Pressure as a control parameter for the lattice parameter a of MoN2 (P6_3/mmc)

For MoN2 (P6_3/mmc), the pressure is sought at which the lattice parameter a comes to 2.86 Å, with a tolerance of 0.01 Å. The runs are PBEsol calculations performed in VASP 6.6.1. Within the present scheme, calculations are possible exclusively at 0, 5, 10, 15 and 20 GPa.

At 0 GPa, the first calculation yields 2.89 Å.

The current value is too high. It is known that pressure usually shortens the lattice parameters. The search therefore moves to 10 GPa, which yields 2.86 Å. The target, 2.86 Å, is thus reached within the tolerance after two runs.